This search goes through 13 crystals of space group R-3m to find one with a band gap of 3.7 eV, within 0.1 eV. The band gap is calculated for one candidate at a time, using mBJ in VASP 6.6.1. These calculations start from structures that had already been relaxed with HSE06. Here are the candidates with their known mean atomic mass:

| candidate | mean atomic mass (u) |
|---|---|
| AlAgO2 | 42 |
| Al4C3 | 21 |
| ScAuO2 | 68 |
| GaAgO2 | 52 |
| ZnCN2 | 26 |
| AlCuO2 | 31 |
| MgCN2 | 16 |
| ScAgO2 | 46 |
| Ga4C3 | 45 |
| Mg3ZnC4N8 | 19 |
| CuScO2 | 35 |
| MgZn3C4N8 | 24 |
| AlAgSe2 | 73 |

In earlier results for crystals of space group R-3m, the crystals with a smaller band gap were mostly the ones with a higher mean atomic mass, so we use the mean atomic mass to guide the search.

We start with ScAuO2, which gives 2.4 eV.

To bring the value up, we choose a crystal with a lower mean atomic mass, namely ScAgO2 (46 u). The result is 2.9 eV.

The result is below the target, so we move to a lower mean atomic mass and try CuScO2, at 35 u. It gives 2.4 eV.

The result for CuScO2 went the wrong way, so the mean atomic mass alone does not decide it. We continue with the search. To bring the value up, we choose a crystal with a lower mean atomic mass, namely MgCN2 (16 u). The result is 5.2 eV.

A linear estimate based on the last two results lands at a mean atomic mass of about 26 u. The nearest remaining candidate, ZnCN2 (26 u), gives 3.7 eV.

So this crystal matches within the tolerance, and the search stops here.